The task for ZnS (P6_3mc) is to find the biaxial strain in the (0001) plane that brings its volume per atom to 19.926 Å³, within 0.050 Å³, using PBE calculations in VASP. Available settings for the runs: -1.6, -0.8, 0, +0.8 and +1.6 %, and no others.

Starting point 0 % yields 20.186 Å³. Current result is too high, and stretching a crystal usually gives it more volume. That points to −1.6 %, which comes out at 19.734 Å³.

The target should fall at about −0.92 %, going by a straight line through the last two runs. −0.8 % is the nearest available choice and gives 19.959 Å³. Close enough to 19.926 Å³. Done after three runs.